This run series determines the biaxial strain in the (001) plane at which the Fermi velocity of NbC (rock salt) reaches 7.72 ×10⁵ m/s, within 0.02 ×10⁵ m/s. Each run is an optB88-vdW calculation in CP2K. Runs are possible only at the following settings: 0, +0.8, +1.6 and +2.4 %.

The first run is at 0 %. It gives 7.84 ×10⁵ m/s. An extreme setting was used first. Its result is too high. This leaves the settings on one side only. The workflow selects +0.8 % from them and obtains 7.73 ×10⁵ m/s. With 7.73 ×10⁵ m/s, the run at +0.8 % satisfies the target. No further runs are needed. The search used two runs.